For PbZrO3 (P4mm), the task is to tune the biaxial strain in the (100) plane until the density is 7.312 g/cm³ to within 0.020 g/cm³. The calculations were done with rVV10 in VASP 6.6.1. Only 0, +1.2, +2.4 and +3.6 % are available as settings for the runs, so intermediate values can't be checked directly.

I started at 0 % and got 7.665 g/cm³.

The value so far is too high. Since stretching a crystal usually lowers its density, the next setting to try is +1.2 %, which gave 7.546 g/cm³.

A straight-line fit to the last two runs points to about +3.6 %. The nearest setting is +3.6 %, with a result of 7.316 g/cm³.

This one is inside the tolerance, which ends the search.